At which biaxial strain in the (001) plane does the strain normal to the plane of NaIO4 (I4_1/a) come to 3.3 %, within 0.3 %? We find out with PBE in VASP 6.6.1. We can run the calculation only at -3, -1.5, +1.5 and +3 %.

The first run, at +1.5 %, gives -1.3 %.

Physics points the way here: a crystal that is stretched in a plane usually gets thinner across it. With the value too low, we pick -3 %. The result is 3.1 %. This lies within the tolerance of the target, so the search ends.